This search looks among 11 crystals that contain indium for one whose band gap equals 1.523 eV, within 0.060 eV. Candidates are calculated one after the other with LDA in ABINIT 10.8.3. Before these calculations, the structures had been relaxed with a different method, PBEsol.

Each candidate's mean atomic mass is already known. The table below lists these values.

```
candidate         mean atomic mass (u)
Al3InN4 (P-43m)                  31.47
AlInP2 (R3m)                     50.94
In2Se3 (R-3c)                    93.31
GaInN2 (R3m)                     53.14
Al2GaInN4 (P3m1)                 36.82
Ga3InP4 (P-43m)                  55.99
In8AsN7 (Fmm2)                   68.22
Al7InN8 (P3m1)                   25.98
InB2N3 (P3m1)                    29.74
GaInAs2 (R3m)                    83.60
ZnIn2Se4 (I-4)                   87.27
```

Among crystals that contain indium, a higher mean atomic mass has mostly gone with a smaller band gap in earlier results. This trend guides the choice of candidates.

The first calculation is for InB2N3. Its band gap comes out as 0.000 eV. To bring the value up, the next candidate should have a lower mean atomic mass. The choice is Al7InN8, at 25.98 u, which gives 1.522 eV. That meets the target of 1.523 eV within the tolerance, and the search stops after two runs.